**Finding the pressure at which MoS2 (P6_3/mmc) reaches a given minimum direct gap**

Using HSE06@PBE in GPAW, we search for the pressure at which the minimum direct gap of MoS2 (P6_3/mmc) lies within 0.009 eV of 2.285 eV. We start from structures that had already been relaxed with PBE+D3(BJ). Runs are available only at 0, 2, 4 and 8 GPa, and no intermediate settings may be used.

At 2 GPa, the starting point, the result is 2.258 eV. The value is below the target. Since one run alone does not show the direction, we try 4 GPa next and obtain 2.302 eV. The settings 2 GPa and 4 GPa are neighbours among those available, and the target of 2.285 eV lies between their results, yet neither result falls within the tolerance. The closer of the two is 4 GPa, with 2.302 eV. A straight line drawn between the two results would reach the target at about 3.2 GPa.